Among 9 crystals that contain indium, we search for one with a density of 6.4 g/cm³ within 0.1 g/cm³. Candidates are computed one by one using r2SCAN in VASP 6.6.1. For every candidate, mean atomic mass is known in advance:

| candidate | mean atomic mass (u) |
|---|---|
| InAgSn2 (C2/m) | 115.03 |
| Zr2InSi (P6_3/mmc) | 81.34 |
| GaIn4Sb2As3 (Cm) | 99.73 |
| Mg2VInO6 (Cc) | 31.04 |
| ScInSiGeO7 (C2) | 33.86 |
| InAu3Sb2 (I4/mmm) | 158.21 |
| GaIn4AsP4 (R3m) | 72.78 |
| LiIn3 (Cu3Au type) | 87.85 |
| In6PN5 (Cm) | 65.83 |

Among crystals that contain indium, a higher mean atomic mass has mostly gone with a higher density in earlier results. The choice of candidates follows this trend.

For InAu3Sb2, the first candidate, the calculated density is 11.3 g/cm³. Next is In6PN5, whose mean atomic mass of 65.83 u is lower. Its result is 6.4 g/cm³. With this, the crystal sought is found after two runs.